For C (P6_3/mmc), the strain along [1-100] under uniaxial stress is sought at which the mean nearest-neighbour distance equals 1.429 Å to within 0.001 Å. Each run uses rVV10 in VASP 6.6.1. The available settings are limited to -0.75, 0, +0.75 and +1.5 %.

We start at +1.5 %, which gives 1.431 Å. The value so far is too high. Since stretching a crystal usually moves its atoms apart, the next setting is 0 %, which gives 1.427 Å. From a linear estimate through the last two points, the target lies at about +0.75 %. The run at the nearest available setting, +0.75 %, gives 1.429 Å. This meets the target of 1.429 Å within the tolerance, and no further runs are needed.

The following table collects every run described above, ordered as they were carried out.

| strain (%) | mean nearest-neighbour distance (Å) |
|---|---|
| 1.5 | 1.431 |
| 0 | 1.427 |
| 0.75 | 1.429 |